For SnO2 (Pa-3), the question is which pressure gives a band gap of 0.79 eV, within 0.02 eV. Calculations with PBEsol+D3, run in SIESTA 5.4.2, are used to answer it. All structures were first relaxed with PBE. Only then were the listed properties calculated, with a different method. Calculations are available only at the following settings: 0, 2, 4, 6 and 8 GPa.

At 0 GPa, the starting point, the result is 0.45 eV. Run one used an extreme setting and fell short of the target. With only one direction left to try, 2 GPa came next and gave 0.53 eV. From the last two runs, a linear estimate places the target at roughly 8.5 GPa. The next run is at 8 GPa, the closest available setting, and yields 0.79 eV. The value is within the tolerance, which completes the search after three runs.